To find the biaxial strain in the (001) plane that gives CaF2 (fluorite) a mean nearest-neighbour distance of 2.3336 Å within 0.0020 Å, I ran PBEsol calculations in VASP 6.6.1. Settings other than -3, -2, -1 and 0 % cannot be run.

At 0 %, the first run gives 2.3497 Å. The value so far is too high. Since stretching a crystal usually moves its atoms apart, the next run was −1 %, which gave 2.3388 Å. Since the last step helped but not enough, the next setting is −2 %, which gives 2.3283 Å. There is no setting that meets 2.3336 Å within the tolerance. The results for the neighbouring settings −2 % and −1 % lie on either side of it, and neither is close enough. −1 % is the closer one, at 2.3388 Å. Joining the two results with a straight line gives about −1.5 % for the target.